Among 10 crystals that contain tungsten, we seek one with a density of 9.921 g/cm³ within 0.200 g/cm³. The density is calculated for one candidate at a time with PBEsol in VASP.

The table below lists the previously known mean atomic mass of each candidate.

```
candidate      structure  mean atomic mass (u)
VW3O8               Cmmm                 60.87
ReWMo2O12           I4mm                 47.12
TiRu2WO8            P2/m                 46.82
Nb3Pd4WSi4            Pm                 83.38
RuWSi       half-Heusler                104.33
W2MoS9             P-3m1                 62.68
Nb3WC2N2              Pm                 64.32
Nb2VWO8             Pmmm                 45.72
NaW2O6             Fm-3m                 54.07
NbAl10W             P312                 45.55
```

Within crystals that contain tungsten, a higher mean atomic mass has mostly been found together with a higher density in previous results, and this observation informs which candidate is examined next.

1. The initial candidate, ReWMo2O12, returns a density of 5.706 g/cm³.
2. This result is too low, so a crystal with a higher mean atomic mass is chosen next: Nb3WC2N2, with a mean atomic mass of 64.32 u. It gives 9.968 g/cm³.

With this result, the desired crystal has been found after two runs in total.